**Tuning the mean nearest-neighbour distance of In4Te2SeS (P3m1) by biaxial strain in the (0001) plane**

Calculations with PBE+D3(BJ) in GPAW were used to determine at which biaxial strain in the (0001) plane the mean nearest-neighbour distance of In4Te2SeS (P3m1) came to 2.7142 Å, within 0.0007 Å. Runs could be performed only at -1.5, -1, -0.5 and 0 %.

The search began at 0 %, which gave 2.7195 Å. At this stage the result was too high. It is known that stretching a crystal usually moves its atoms apart, so the search moved to -1 %. There the value was 2.7120 Å. A straight line through the last two runs reached the target at about -0.71 %. The nearest available setting was -0.5 %, which gave 2.7157 Å. For -1 % and -0.5 %, two neighbouring settings, the results enclosed the target of 2.7142 Å without either coming within the tolerance. I therefore recorded -0.5 % as the closest, with 2.7157 Å. Along a straight line between the two results, the target was reached at about -0.70 %.

The runs were recorded as follows, listed in the order of execution.

| strain (%) | mean nearest-neighbour distance (Å) |
|---|---|
| 0 | 2.7195 |
| -1 | 2.7120 |
| -0.5 | 2.7157 |